This search covers 14 crystals of space group P3m1. It seeks an entropy at 298 K of 35.58 J/(K·mol of atoms) (tolerance 0.80 J/(K·mol of atoms)) and calculates it with PET-OMAD-S in UPET for one candidate at a time. The mean atomic mass of each candidate is already known:

```
candidate  mean atomic mass (u)
Al2InSbP2                    59
ScAlN2                       25
AlCuAg                       66
AlBPN                        21
BaGaSiH                      59
GaInP2                       62
BaAlSiH                      48
Ga4SbAs3                     78
Al4SbAs3                     57
Ga2BSb3                      86
BaGaSnH                      82
BaGaGeH                      70
ScAlInN3                     38
Ga2InN3                      49
```

Guide for crystals of space group P3m1, from earlier results: a higher mean atomic mass mostly comes with a higher entropy at 298 K.

First: BaGaSiH, with an entropy at 298 K of 27.70 J/(K·mol of atoms).

Below the target. A higher mean atomic mass is tried with Ga4SbAs3 (78 u), which gives 35.55 J/(K·mol of atoms).

This is the crystal that was sought, and the search ends.